## Log: lattice parameter c of TiO2 (C2/m) as a function of share of O replaced by N

Goal: a lattice parameter c of 6.7233 Å for TiO2 (C2/m), within 0.0050 Å, by tuning the share of O replaced by N. Calculations: PBE in the unnamed plane-wave code. I can only run the calculations at 0, 3.12, 6.25 and 12.5 %.

I started at 0 % and got 6.6248 Å. My starting point was already at the end of the range, and the result there was too low. That leaves only one direction to go, so the next run was 3.12 %, which gave 6.6482 Å. The last two runs, joined by a straight line, point to about 13.1 %. The closest I can take is 12.5 %, which gives 6.7228 Å. Good enough: the result is within tolerance, and I made three runs in total.